### Finding the biaxial strain in the (110) plane that gives BaTiO3 (P4mm) a set volume per atom

The volume per atom of BaTiO3 (P4mm) depends on the biaxial strain in the (110) plane. We look for the setting that gives 13.237 Å³, within 0.050 Å³. Each run uses r2SCAN in the unnamed plane-wave code. Only a fixed set of settings is available: -2.4, -1.2, 0, +1.2 and +2.4 %.

We start at 0 %. The result is 12.985 Å³. Physics points the way here: stretching a crystal usually gives it more volume. With the value too low, we pick +1.2 %. The result is 13.217 Å³. That is close enough to 13.237 Å³, and we stop here after two runs.